Which of 11 crystals of three elements reaches an elastic constant C12 of 151 GPa, within 5 GPa? SevenNet-l3i5 calculations in SevenNet 0.13.0 test one candidate at a time. From earlier calculations, the candidates have the following volumes per atom:

| candidate | volume per atom (Å³) |
|---|---|
| Ti3Co8W (R3m) | 12.177 |
| Zr6BiSb (P-6m2) | 22.822 |
| BaSr2O3 (P-3m1) | 19.049 |
| Mg4VO5 (I4/m) | 9.912 |
| MgZnSe2 (R3m) | 25.365 |
| MgSnAs2 (R3m) | 28.549 |
| CoNiPt (P3m1) | 13.041 |
| TiNb2N3 (P-3m1) | 10.587 |
| ScGaO3 (R32) | 11.017 |
| ZrSnSe4 (P-4m2) | 25.538 |
| GaInP2 (R3m) | 23.571 |

The choice is guided by earlier results for crystals of three elements: a larger volume per atom has mostly come with a lower elastic constant C12.

First candidate: TiNb2N3, with an elastic constant C12 of 187 GPa. The result is too high. Next comes CoNiPt, whose volume per atom is larger (13.041 Å³). It gives 119 GPa. From the last two results, a straight line points to a volume per atom near 11.886 Å³. Ti3Co8W is nearest among those left, with 12.177 Å³, and gives 147 GPa. Ti3Co8W meets the target with 147 GPa, after three runs.